Which of 11 crystals of three elements has a minimum direct gap of 1.6 eV, within 0.1 eV? Candidates are calculated one after another with PBEsol in ABINIT 10.8.3. The candidates are listed with their known mean atomic mass.

| candidate | mean atomic mass (u) |
|---|---|
| Zn4Se3S (Pm) | 66 |
| Ga4InN5 (I-4) | 46 |
| Al2SbAs (P3m1) | 63 |
| AlCuO2 (R-3m) | 31 |
| LiHO (R3m) | 8 |
| B3Sb2P (P3m1) | 51 |
| ZrHfO4 (I-4m2) | 56 |
| MgZnSe2 (R3m) | 62 |
| GeTeO4 (Cmmm) | 44 |
| Ti2N2O (Cmc2_1) | 28 |
| ScTaO4 (Cmmm) | 48 |

For crystals of three elements, earlier calculations indicate that the minimum direct gap is mostly smaller where the mean atomic mass is higher. Candidates are selected with this in mind.

First, Al2SbAs is calculated. Its minimum direct gap is 0.3 eV. Since the value is too low, Ga4InN5 is calculated next for its lower mean atomic mass of 46 u. The result is 1.2 eV. From a straight line through the two latest results, a mean atomic mass of about 38 u is expected. Of the remaining crystals, GeTeO4 (44 u) is nearest, giving 1.6 eV. The search among the crystals ends here, since this one fulfils the condition.